Aim: find the uniaxial strain along z at which MgO (rock salt) has an energy above the undeformed crystal of 1.9 meV/atom, within 0.5 meV/atom. The runs use r2SCAN in the unnamed plane-wave code. Runs can only be done at -3, -2.5, -2, -1.5, -1 and -0.5 %. Nothing in between is available.

We begin at -3 %, which gives 9.2 meV/atom. Because the energy rises as the crystal is deformed further, and the current value is too high, -1.5 % is the setting to try next. It gives 2.2 meV/atom. That is near enough to 1.9 meV/atom. Search finished after two runs.